We look for the strain along [1-100] under uniaxial stress at which Al2PN (R3m) has a volume per atom of 14.971 Å³, within 0.005 Å³, using PBEsol in VASP 6.6.1. The set of possible settings is limited to -0.5, 0, +0.5 and +1 %.

The search begins with a run at 0 %, which gives 14.941 Å³. Our value is too low. It is known that stretching a crystal usually gives it more volume. Following that, we try +1 % and obtain 15.005 Å³. A straight line through the two latest results hits the target at about +0.47 %. The closest setting is +0.5 %, with a result of 14.969 Å³. This meets the target of 14.971 Å³ within the tolerance, so no further runs are needed. In total the search took three runs.